To find the strain along [11-20] under uniaxial stress at which BN (P-6m2) had a uniaxial stress of 4.4 GPa, within 0.8 GPa, a series of rev-vdW-DF2 calculations was run in VASP. Only the settings -1, -0.5, +0.5 and +1 % were available for the runs.

The search began at -1 %, which gave -8.6 GPa. The result up to this point had been too low. As more stretching needs more tensile stress, -0.5 % lay on the side that should correct this, and it gave -4.3 GPa. A straight line through the last two runs reached the target at about +0.51 %. The nearest available setting was +0.5 %, which gave 4.2 GPa. This was within the tolerance, and the search ended there.